The target was a transverse strain of -0.38 % for Mg4Cd3O7 (Imm2), with a tolerance of 0.04 %, and the setting to find was the strain along [010] under uniaxial stress. All runs used PBEsol in VASP. Only the settings -1, -0.5, +0.5 and +1 % were available for runs, so I could not check anything in between.

My first run was at -0.5 %. It gave 0.18 %. Since a crystal that is stretched in one direction usually shrinks across it and the current value was too high, the next run went to +1 %. That run gave -0.38 %. The result was within the tolerance, which ended the search after two runs.